SrHfO3 (Imma): adjusting biaxial strain in the (001) plane to reach a given mean nearest-neighbour distance

The task in this entry is to find the biaxial strain in the (001) plane at which the mean nearest-neighbour distance of SrHfO3 (Imma) comes to 2.1678 Å, with a tolerance of 0.0020 Å. I use WC in SIESTA. Only the settings -3, -1.5, 0, +1.5 and +3 % are open to calculation.

The run at +3 % comes first and gives 2.1768 Å. I next try +1.5 %, because the current value is too high and stretching a crystal usually moves its atoms apart. The run gives 2.1667 Å. That meets the target: at +1.5 % the value is 2.1667 Å, after two runs in all. By interpolating between the runs I estimate that exactly 2.1678 Å is reached at about +1.66 %.